This search goes through 15 crystals of two elements, calculating one volume per atom at a time with LDA in CP2K 2026.2, until one comes within 0.7 Å³ of 12.9 Å³. The table below lists the mean atomic mass of each candidate, which is already known.

| candidate | structure | mean atomic mass (u) |
|---|---|---|
| GaSb | I-4m2 | 95.74 |
| Al3Cu | P4/mmm | 36.12 |
| Si3Ge5 | Cm | 55.93 |
| BiI | P6_3/mmc | 167.94 |
| AlCu | P2/m | 45.26 |
| PbAs | WC type | 141.06 |
| Al2Co | CdI2 type | 37.63 |
| SiSe2 | Ibam | 62.01 |
| CsGa7 | R-3m | 77.62 |
| CaIn | I4/mmm | 77.45 |
| CdO | wurtzite | 64.20 |
| ZrNi | Cmcm | 74.96 |
| LaMg | CsCl type | 81.61 |
| CoSb | NiAs type | 90.35 |
| Ni3O2 | R-3m | 41.62 |

In earlier results for crystals of two elements, the mean atomic mass and the volume per atom mostly rise together, so a higher mean atomic mass points to a larger volume per atom. This guides the choice.

A first calculation for CoSb gives 16.1 Å³.

Since the result is above the target, we look for a lower mean atomic mass. CaIn, at 77.45 u, gives 26.1 Å³.

For CaIn, the value moved away from the target, contrary to the rule of thumb. This shows that the mean atomic mass does not decide everything, and we continue. Since the result is above the target, we look for a lower mean atomic mass. Al2Co, at 37.63 u, gives 12.8 Å³.

This result meets the tolerance, so this crystal is the one we wanted.